The goal is a lattice parameter a of 4.48 Å, within 0.01 Å, for ZnTe (wurtzite), and the setting we vary is the share of Zn replaced by Cd. All runs use PBEsol in the unnamed plane-wave code. The settings open to us are 0, 16.7, 66.7, 83.3 and 100 %, and no runs are possible in between.

A first run at 83.3 % comes out at 4.53 Å. The value is too high, and one run cannot show which direction helps, so we add a run at 66.7 %, giving 4.48 Å. The result is within the tolerance, which completes the search after two runs.